Our task is to find a crystal. It should have a formation energy of -1.7069 eV/atom, within 0.1000 eV/atom. The candidates are 12 crystals that contain barium, and we calculate them one by one with PBEsol in VASP 6.6.1.

Earlier calculations give the volume per atom of each candidate. The table below lists these values.

| candidate | structure | volume per atom (Å³) |
|---|---|---|
| BaCaHf2O6 | I-42m | 13.50 |
| BaSrZrTiO6 | I-4 | 13.23 |
| BaSrHf2O6 | Imm2 | 13.86 |
| Ba5Se4S | Immm | 34.43 |
| Ba3Zr2Te7 | I4/mmm | 36.29 |
| BaSrAl2Pt2 | Pmm2 | 25.51 |
| Ba2LaRuO6 | P-1 | 15.31 |
| Ba3ZrPb2O9 | P-3m1 | 15.36 |
| Ba2TiNbTe6 | P-3m1 | 30.79 |
| BaFe2S4 | P6_322 | 24.22 |
| BaAuTeF | P4/nmm | 23.31 |
| Ba3HfTi2O9 | Amm2 | 13.34 |

We can use earlier results for crystals that contain barium. In these, a larger volume per atom usually comes with a higher formation energy. So the volume per atom helps us choose.

Our first choice is Ba2LaRuO6. For it we obtain -2.5021 eV/atom.

The result is below what we want. We turn to BaAuTeF, which has a larger volume per atom of 23.31 Å³. Its calculation gives -1.9017 eV/atom.

A linear estimate from the last two results places the target near a volume per atom of 25.91 Å³. The closest remaining candidate is BaSrAl2Pt2, at 25.51 Å³, giving -0.7024 eV/atom.

By a straight line through the last two points, the target lies near 23.67 Å³ in volume per atom. BaFe2S4 (24.22 Å³) is nearest and gives -0.8626 eV/atom.

This search ends without finding the wanted crystal. The results so far narrow the volume per atom down to a range. The search rule narrows it in the same way. That range runs from 23.31 Å³ to 24.22 Å³. No untried candidate has a volume per atom inside it. The closest we came was BaAuTeF, at -1.9017 eV/atom.